### Finding the pressure that gives YZn (CsCl type) a target bulk modulus

The goal is the pressure that brings the bulk modulus of YZn (CsCl type) to 67.56 GPa, within 0.40 GPa. We calculate with PBEsol in VASP 6.6.1. Runs exist only at the following settings: 0, 0.5, 1 and 2 GPa.

At 0 GPa, the first calculation yields 65.81 GPa. The search opens at the extreme setting, and the result falls short of the target. Settings on one side are all that is left, and the next run, at 1 GPa, yields 69.62 GPa.

From a linear estimate through the last two points, the target lies near 0.46 GPa. We take 0.5 GPa, the nearest setting, and get 67.70 GPa. The result is close enough to the target, and no further run is needed.